Task: find the biaxial strain in the (001) plane that gives ZrHf2TiO8 (Pm) a density of 7.76 g/cm³, within 0.02 g/cm³. The answer comes from PBEsol calculations done in Quantum ESPRESSO 7.5. The available settings are -3, -1.5, 0, +1.5 and +3 %, and no others can be run.

At 0 %, the first value is 7.79 g/cm³. The current result is too high, and stretching a crystal usually lowers its density. The search therefore continues with +1.5 %, which gives 7.70 g/cm³. The target of 7.76 g/cm³ falls between two neighbouring settings, 0 % and +1.5 %. Neither result is close enough. The closer of the two is 0 %, which gives 7.79 g/cm³. Drawing a straight line between the results, the target corresponds to about +0.5 %.